This memo describes a search for the share of Ni replaced by Rh at which AlNi2Cu (Pmm2) has a lattice parameter a of 2.7244 Å, with a tolerance of 0.0060 Å. The calculations use PBEsol in SIESTA. Calculations are available only at the following settings: 0, 25, 50, 75 and 100 %.

An initial run is made at 75 % and gives 2.6690 Å.

This is below the target. As a single run does not show in which direction to move, a second run is made at 25 %. It gives 2.6177 Å.

The last step went in the wrong direction, so the next run is made at 100 %, on the other side. It gives 2.7243 Å.

This is within the tolerance of the target, and the search ends.